The search covers 10 crystals of the NiAs type. Goal: a lattice parameter a of 4.036 Å, within 0.040 Å. Each candidate is run separately with r2SCAN in VASP. Known in advance, the mean atomic mass of each candidate is listed below:

| candidate | mean atomic mass (u) |
|---|---|
| CdSe | 96 |
| IrPb | 200 |
| LiB | 9 |
| MoP | 63 |
| SbS | 77 |
| BeS | 21 |
| CoRu | 80 |
| FeTe | 92 |
| SnSe | 99 |
| ZrN | 53 |

For crystals of the NiAs type, a higher mean atomic mass has mostly come with a larger lattice parameter a in earlier results, and the choice uses this.

1. CoRu comes first, with a lattice parameter a of 2.628 Å.
2. Too low. A crystal with a higher mean atomic mass comes next: IrPb, at 200 u. It gives 4.147 Å.
3. Too high. A crystal with a lower mean atomic mass comes next: CdSe, at 96 u. It gives 4.022 Å.

CdSe meets the target with 4.022 Å, after three runs.